Searching cadmium-doped crystals for a target change in volume per atom

The question is which of 13 cadmium-doped crystals has a change in volume per atom of 2.927 %, within 0.100 %. The change in volume per atom is calculated with PET-OMat-S in UPET, one candidate at a time.

Earlier calculations provide the distance to the site's neighbours of all candidates, as summarized below.

```
candidate	crystal structure	defect	mean distance to neighbours (Å)
AlAg6Sn	Pmm2	Cd-doped, cell of 32 atoms	2.993
CaLiIrH6	F-43m	Cd-doped, cell of 36 atoms	2.625
Ti4Sb3	I-43d	Cd-doped, cell of 28 atoms	2.923
AlGaIn2P4	P-4m2	Cd-doped, cell of 32 atoms	2.553
GaAlN2	Cm	Cd-doped, cell of 36 atoms	2.202
MgZnAg6	P4/mmm	Cd-doped, cell of 32 atoms	2.958
SnP	rock salt	Cd-doped, cell of 32 atoms	2.818
Mg2Mn2N	Cmmm	Cd-doped, cell of 30 atoms	2.999
CaAl2	cubic Laves	Cd-doped, cell of 48 atoms	2.892
Ga2In5As5P2	R3m	Cd-doped, cell of 56 atoms	2.601
GaIn2P3	P3m1	Cd-doped, cell of 36 atoms	2.608
Cu6PtAs	Fm-3m	Cd-doped, cell of 32 atoms	2.689
YAl3N4	C2/m	Cd-doped, cell of 32 atoms	2.366
```

For cadmium-doped crystals, earlier results link a larger distance to the site's neighbours with a smaller change in volume per atom in most cases, which indicates where to look next.

Cd-doped AlGaIn2P4 comes first and gives 1.489 %. The next candidate, Cd-doped GaAlN2, has a smaller distance to the site's neighbours of 2.202 Å, chosen because the last result was too low. Its result is 2.881 %. The search therefore ends here, with this crystal as the one sought.